## Screening films that contain selenium for a target electron affinity

Goal: find which of 10 films that contain selenium has an electron affinity of 3.92 eV, within 0.04 eV. The electron affinity is calculated for one candidate at a time with WC in Quantum ESPRESSO. These calculations use structures previously relaxed with PBEsol.

The candidates, with band gap as known from earlier calculations:

| candidate | crystal structure | film | band gap (eV) |
|---|---|---|---|
| Zn4TeSe2S(11-20) | P3m1 | 10.0 Å | 1.649 |
| Ge2SnSe2S(11-20) | P3m1 | 7.9 Å | 0.801 |
| Pb2TeSe(010) | – | 8 Å, Se at the surface | 0.490 |
| Pb3Se2C3O7(010) | – | 8 Å, Se at the surface | 1.728 |
| Y3P3Se2O10(100) | – | 10 Å, Se at the surface | 1.887 |
| CdSe(11-20) | wurtzite | 8.6 Å | 1.527 |
| MgZn3CdSe5(11-20) | R3m | 8.2 Å | 1.924 |
| Hg5Se4S(11-20) | R3m | 4.3 Å | 1.116 |
| Pb2SeS(11-20) | R-3m | 8.5 Å | 1.138 |
| Zn3Te2Se(10-10) | – | 11 Å, Se at the surface | 1.500 |

Earlier results for films that contain selenium show that those with a larger band gap mostly have a smaller electron affinity. This guides the choice.

First candidate: Zn4TeSe2S(11-20), with an electron affinity of 3.69 eV. To raise the result, the next crystal has a smaller band gap: Zn3Te2Se(10-10), at 1.500 eV. Its calculation gives 3.90 eV. This is the crystal sought, and the search ends.